At which pressure does the lattice parameter a of Ga5AsP4 (R3m) reach 3.8716 Å, within 0.0010 Å? Calculations with PBEsol in ABINIT answer this. The choice of setting is restricted to 0, 0.5, 1 and 2 GPa.

A first run at 2 GPa yields 3.8496 Å. The current value is too low. It is known that pressure usually shortens the lattice parameters, so the search moves to 1 GPa and obtains 3.8642 Å. A linear estimate from the last two runs puts the target near 0.49 GPa. The closest setting available is 0.5 GPa, which gives 3.8718 Å. This meets the target within the tolerance, and no further runs are needed.